Which of 10 crystals that contain tin has a density of 5.871 g/cm³, within 0.200 g/cm³? Runs with PBEsol in SIESTA 5.4.2 test one candidate at a time.

Each candidate's mean atomic mass is already available:

| candidate | structure | mean atomic mass (u) |
|---|---|---|
| Si2Ge2Sn | Cm | 64.0 |
| Au5Sn | R32 | 183.9 |
| Si4Ge5Sn | I-4m2 | 59.4 |
| CuPdSn | I4/mmm | 96.2 |
| Hf3SnS8 | I-42m | 75.9 |
| Ba2ZrSnO6 | P4/mmm | 58.1 |
| Cu2AgSn | P3m1 | 88.4 |
| Si9Sn5 | Imm2 | 60.5 |
| SiSn | CsCl type | 73.4 |
| CuAgSn8 | C222 | 112.1 |

Earlier results for crystals that contain tin show a trend. Those with a higher mean atomic mass mostly have a higher density. This guides the choice of candidates.

1. The first candidate, Si2Ge2Sn, gives 4.418 g/cm³.
2. The last result is too low, so the search moves to a higher mean atomic mass. Hf3SnS8 (75.9 u) gives 6.288 g/cm³.
3. A straight line through the last two results puts the target at a mean atomic mass of about 73.2 u. Closest among those left is SiSn (73.4 u), which gives 5.836 g/cm³.

It matches 5.871 g/cm³ within the tolerance. The search ends with this crystal.